Using r2SCAN in VASP, we search for the strain along [001] under uniaxial stress at which the volume per atom of Cu2As2O7 (C2/m) comes to 12.37 Å³, allowing a deviation of 0.01 Å³. Our calculations admit no settings other than -1.6, -0.8, 0, +0.8 and +1.6 %.

The first run, at 0 %, gives 12.33 Å³. The value so far is too low. Since stretching a crystal usually gives it more volume, the next run moves to +1.6 %, which gives 12.42 Å³. A straight line through the two latest runs meets the target near +0.71 %. The closest setting on offer is +0.8 %. It returns 12.37 Å³. The result is close enough to the target of 12.37 Å³, so no further run is needed.